Which of 8 crystals of two elements has a refractive index of 1.785, within 0.040? We calculate the refractive index with PBEsol+D3(BJ) in Quantum ESPRESSO, one candidate at a time. The structures used here come from an earlier relaxation with PBEsol. Earlier calculations provide the band gap of every candidate, as listed here.

```json
[
  {"candidate": "SiO2 (fluorite)", "band gap (eV)": 1.91},
  {"candidate": "ZnS (zinc blende)", "band gap (eV)": 2.08},
  {"candidate": "GaN (wurtzite)", "band gap (eV)": 1.92},
  {"candidate": "SiO2 (P3_121)", "band gap (eV)": 5.72},
  {"candidate": "SiO2 (P3_221)", "band gap (eV)": 5.73},
  {"candidate": "Si3N4 (P6_3/m)", "band gap (eV)": 4.18},
  {"candidate": "AlP (zinc blende)", "band gap (eV)": 1.45},
  {"candidate": "SiO2 (rutile)", "band gap (eV)": 5.35}
]
```

For crystals of two elements, earlier results point to an opposite trend: a larger band gap mostly means a lower refractive index. That trend guides our choice. Starting with SiO2 (P3_221), we find a refractive index of 1.577. That is too low, so next we take a crystal with a smaller band gap: SiO2 (rutile), whose band gap is 5.35 eV. It gives 1.866. Drawing a straight line through the last two results, we expect the target near a band gap of 5.46 eV. The closest remaining candidate is SiO2 (P3_121), at 5.72 eV, which gives 1.577. Here the search stops. If we follow the rule that guided it and take the results so far into account, the wanted crystal should have a band gap no lower than 5.35 eV and no higher than 5.72 eV. No untried candidate lies in that interval. Our closest result was for SiO2 (rutile), which gave 1.866.